## Tuning the uniaxial stress of ScTaO4 (Cmmm) by strain along [010] under uniaxial stress

Target: a uniaxial stress of 5.60 GPa (within 0.60 GPa) for ScTaO4 (Cmmm). The strain along [010] under uniaxial stress is varied and each setting is calculated with rSCAN in VASP. Calculations are available only at -2, -1, +1 and +2 %.

The first run, at -1 %, gives -3.19 GPa.

The value so far is too low. Since more stretching needs more tensile stress, the next run uses +2 %, which gives 5.41 GPa. This satisfies the tolerance. No more settings are tried.